At what thickness of a hydrogen-capped film with (111) faces does the ionisation energy of Si (diamond) reach 5.193 eV, within 0.009 eV? Calculations with LAK in VASP answer this. Each crystal structure was first relaxed with PBEsol, then used in these calculations. Each run must use one of the listed settings. These are 6.3, 9.4, 12.6 and 15.7 Å.

We start at 15.7 Å. The result is 5.008 eV. Because the first run sat at the end of the range and came out too low, only one side can be searched. 12.6 Å is tried next. It yields 5.038 eV. The change helped, but the target is not reached yet. Next is 6.3 Å, further along. It gives 5.187 eV. It meets the tolerance. In total the search took three runs.